Target: a Debye temperature of 493.14 K, within 20.00 K, among 8 crystals of four elements. Candidates are calculated one at a time with MACE-MPA-0 in MACE.

For each candidate, the mean nearest-neighbour distance is already available from earlier calculations. Values are listed below.

```
candidate    structure  mean nearest-neighbour distance (Å)
BaNbPO2         P4/mmm                               2.3656
ZnCdSi2O6           R3                               1.8552
HfCo6Si3Ge3      P-6m2                               2.3996
TiAlCoCu          Pmmm                               2.5236
B6As2PN3          P31m                               1.7140
NbCoRuMo          Pmmm                               2.7039
Y4CdAgHg2         R-3m                               3.1730
HfSi2GeO8          P-1                               1.8196
```

The choice relies on earlier results for crystals of four elements: where the mean nearest-neighbour distance is larger, the Debye temperature is mostly lower.

The search begins with BaNbPO2, which gives 383.63 K. The value is too low. ZnCdSi2O6, with a smaller mean nearest-neighbour distance of 1.8552 Å, comes next and gives 492.65 K. This crystal matches the target of 493.14 K. The search ends after two runs.